**VWN2 (Imm2): adjusting thickness of a film with (100) faces to reach a given density of states near the Fermi level**

At what thickness of a film with (100) faces does the density of states near the Fermi level of VWN2 (Imm2) reach 0.42 states/eV per atom, within 0.02 states/eV per atom? We answer this with PBEsol calculations in GPAW. Calculations can only be run at the following settings: 4.2, 5.6, 7 and 8.4 Å.

At 7 Å the result is 0.53 states/eV per atom. The value lies above the target, so a second point at 4.2 Å was calculated to fix the direction. It gives 0.90 states/eV per atom.

This went in the wrong direction. Turning to the other side, the run at 8.4 Å gives 0.42 states/eV per atom. That meets the tolerance, and the search finishes after three runs.